I wanted to find which of 15 crystals that contain lutetium has a volume per atom of 20.16 Å³, within 0.40 Å³, calculating the volume per atom for one candidate at a time with LDA in GPAW 26.7.0. Known mean atomic mass of the candidates:

| candidate | structure | mean atomic mass (u) |
|---|---|---|
| LuYMgO4 | I4mm | 50.3 |
| LuBi2ClO4 | P4/mmm | 86.5 |
| LuRu2Si2 | I4/mmm | 86.7 |
| Lu2VAsO8 | I-4m2 | 50.3 |
| LuScAl2O6 | I-42m | 37.0 |
| LuY3Ni4Sb4 | P-43m | 97.0 |
| Lu2Au2GeSn | P3m1 | 155.9 |
| LuPd3 | Cu3Au type | 123.6 |
| LuGa3 | Cu3Au type | 96.0 |
| Lu3InN | Pm-3m | 130.7 |
| LuGaO3 | P6_3/mmc | 58.5 |
| LuMgAlO4 | I4mm | 41.5 |
| LuYB4C4 | P4/m | 35.5 |
| LuH2 | fluorite | 59.0 |
| Lu2Ge2O5 | P-3m1 | 63.9 |

Among crystals that contain lutetium, earlier results indicate that a higher mean atomic mass usually comes with a larger volume per atom. This tells me which candidate to try.

My first calculation was for LuGaO3. It gave 11.75 Å³. The result is below the target. Next came Lu3InN, with a higher mean atomic mass of 130.7 u, which gave 19.05 Å³. From a straight line through the last two results, the target lies at a mean atomic mass of about 141.7 u. The run for Lu2Au2GeSn, the nearest remaining candidate at 155.9 u, gave 20.21 Å³. This is the crystal the search was meant to find, and no further candidates need checking.